Among 12 crystals that contain titanium, I looked for one with a minimum direct gap of 2.44 eV to within 0.08 eV, running LDA in GPAW on one candidate after the other. The crystal structures were relaxed with PBE+D3(BJ) beforehand, and these calculations use those geometries. Here is the mean atomic mass for all candidates, which was known beforehand.

```
candidate	mean atomic mass (u)
ZrTiCl8 (P2)	42.27
TiSn4S10 (P-3m1)	56.22
ZrTiO4 (P-3m1)	33.85
TiBr2F2 (Cmmm)	49.13
Ti2BrN2Cl (Pmm2)	39.85
Hf3TiS8 (P-3m1)	69.98
TiZnCl2O2 (Pmm2)	36.02
TiPtS4 (P2/m)	61.86
Hf2TiS6 (P-3m1)	66.36
ZrTiI8 (C2)	115.43
TiSn2S6 (P-3m1)	53.07
TiCu2P2Cl2 (Fmm2)	43.97
```

Earlier results for crystals that contain titanium show that those with a higher mean atomic mass mostly have a smaller minimum direct gap. That guides the choice of the next candidate. For Ti2BrN2Cl, the first candidate, the result is 0.52 eV. The result is below the target, so I moved to a crystal with a lower mean atomic mass, namely ZrTiO4 at 33.85 u. It gives 2.36 eV. That is within the tolerance, so this crystal is the one being looked for.